The task is to find which of 16 crystals that contain silicon has a mean nearest-neighbour distance of 1.91 Å, within 0.03 Å. The mean nearest-neighbour distance is computed with MACE-MPA-0 in MACE, one candidate at a time.

Each candidate's mean atomic mass is known beforehand and appears in the table below.

| candidate | structure | mean atomic mass (u) |
|---|---|---|
| Zr2TiSiO8 | C2/m | 32 |
| Cd3SiO5 | P4/nmm | 49 |
| Ti2NiIrSi2 | P2_1/m | 67 |
| LaY2ScSi4O14 | C2 | 32 |
| Mo3SiGe5 | C2 | 75 |
| TiCrSiC | R3m | 35 |
| Ni7PtSiGe7 | Cm | 71 |
| TaWSi2Ge2 | Amm2 | 94 |
| ZrHfSiGeO8 | Pm | 42 |
| Pd3PtSi4 | Amm2 | 78 |
| Cd7Si | P4/mmm | 102 |
| PdIrSi2 | P2_1/m | 89 |
| Si14GePb | P-42m | 42 |
| NiRuSiGe | Pmn2_1 | 65 |
| WSiGe | Fmm2 | 95 |
| CrSi2 | P6_222 | 36 |

In earlier results for crystals that contain silicon, candidates with a higher mean atomic mass mostly showed a larger mean nearest-neighbour distance. That trend guides the selection here.

1. Starting with ZrHfSiGeO8, we obtain 1.80 Å.
2. The result falls short, so we pick Cd3SiO5, with a higher mean atomic mass of 49 u. Its result is 1.92 Å.

This crystal falls within the tolerance of the target, so the search ends with it.